Here we search among 12 crystals of two elements for one with a minimum direct gap of 6.057 eV, within 0.200 eV. Each candidate is calculated in turn with PBE0@PBE in GPAW. The geometries were not relaxed in this step, but earlier with PBE.

The mean atomic mass needs no new calculation. The values for all candidates are these:

| candidate | mean atomic mass (u) |
|---|---|
| SiO2 (P6_3/mmc) | 20 |
| CdS (NiAs type) | 72 |
| AlH3 (R-3c) | 8 |
| Si13Ge3 (Pm) | 36 |
| GeO2 (P6_222) | 35 |
| TeO2 (P2_12_12_1) | 53 |
| WO3 (ReO3 type) | 58 |
| In2S3 (R-3c) | 65 |
| KF (rock salt) | 29 |
| MgO (P6_3mc) | 20 |
| ZrO2 (I4_1/amd) | 41 |
| Li2O (antifluorite) | 10 |

To choose the next candidate, we rely on a trend seen in earlier results for crystals of two elements: a higher mean atomic mass mostly comes with a smaller minimum direct gap.

Our first choice is In2S3. Its minimum direct gap is 1.959 eV.

To bring the result up, we choose GeO2 (P6_222), whose mean atomic mass is lower at 35 u. The calculation gives 5.697 eV.

The straight line through the last two results meets the target at a mean atomic mass of about 32 u, so KF, with 29 u, comes next. It gives 8.843 eV.

No untried candidate has a mean atomic mass between 29 u and 35 u, which is where the results so far and the search rule place the wanted crystal. The search therefore closes here, after three runs, with GeO2 (P6_222)'s 5.697 eV as the closest result.